For Cr2SbTe (P-6m2), the biaxial strain in the (0001) plane is varied until the density is 6.864 g/cm³ within 0.010 g/cm³. Each run is a SevenNet-0 calculation in SevenNet. Runs are possible only at -2.4, -1.2, 0, +1.2 and +2.4 %.

A first calculation at 0 % yields 6.788 g/cm³.

Current result too low, and stretching a crystal usually lowers its density, so the search moves to -2.4 %. Result: 6.866 g/cm³. The search ends with this run, as the result lies within the tolerance.